Which biaxial strain in the (0001) plane gives InN (wurtzite) the wanted density

For InN (wurtzite), we vary the biaxial strain in the (0001) plane and calculate the density with PET-OMat-S+D3(BJ) in UPET 0.3.1 until it meets 6.793 g/cm³, within 0.010 g/cm³. Our setup supports runs at -2.25, -1.5, -0.75 and 0 % only.

A first run at -0.75 % returns 6.852 g/cm³.

Because stretching a crystal usually lowers its density, a result that is too high points to 0 % as the next setting. That run gives 6.791 g/cm³.

That is within the tolerance, which ends the search after two runs.

By interpolation, the runs give about -0.025 % as the setting for exactly 6.793 g/cm³.